To find out which biaxial strain in the (0001) plane gives GaAlN2 (R3m) a minimum direct gap of 2.66 eV, within 0.02 eV, we carry out a series of LDA calculations in CP2K. Calculations are available only at the following settings: 0, +1, +2 and +3 %.

Starting at 0 %, the result is 2.88 eV.
Starting at the limit of the range, the first run gave too high a value. The remaining settings all lie on one side of it. Of these, +1 % comes next. Its run gives 2.80 eV.
A linear estimate from the last two points puts the target near +2.7 %, so we run at +3 %, the closest setting, and obtain 2.46 eV.
A straight line through the last two runs reaches the target at about +1.8 %. The nearest available setting is +2 %, which gives 2.66 eV.
This is within the tolerance, so the search ends here after four runs.